The aim is to find, among 9 crystals that contain sulfur, one with a minimum optical phonon frequency of 42 cm⁻¹ to within 2 cm⁻¹. Each candidate is calculated in turn with PBEsol in VASP. Earlier calculations already provide the volume per atom for every candidate, listed here.

| candidate | volume per atom (Å³) |
|---|---|
| MgZnAl4S8 (F-43m) | 18.21 |
| Tl2BiSbS4 (C2/m) | 25.47 |
| Cd3TeSeS (Cm) | 28.84 |
| CdSnS2 (P4/mmm) | 21.58 |
| KLiZnS2 (I-4m2) | 19.97 |
| MgZn3CdS5 (R3m) | 20.94 |
| HgSnS2 (P4/mmm) | 21.80 |
| Mn2TeS (P3m1) | 25.05 |
| Zn2BeS3 (R3m) | 17.54 |

In earlier results for crystals that contain sulfur, the volume per atom and the minimum optical phonon frequency mostly moved in opposite directions, with a larger volume per atom matching a lower minimum optical phonon frequency. This informs which candidate comes next.

The first candidate is Cd3TeSeS, and its minimum optical phonon frequency comes out as 38 cm⁻¹.

The result falls short of the target. We move to a smaller volume per atom and take Tl2BiSbS4 (25.47 Å³), which yields 39 cm⁻¹.

This is too low, so the next candidate has a smaller volume per atom: Mn2TeS, with 25.05 Å³. It gives 41 cm⁻¹.

The result is close enough to 42 cm⁻¹, and this crystal completes the search.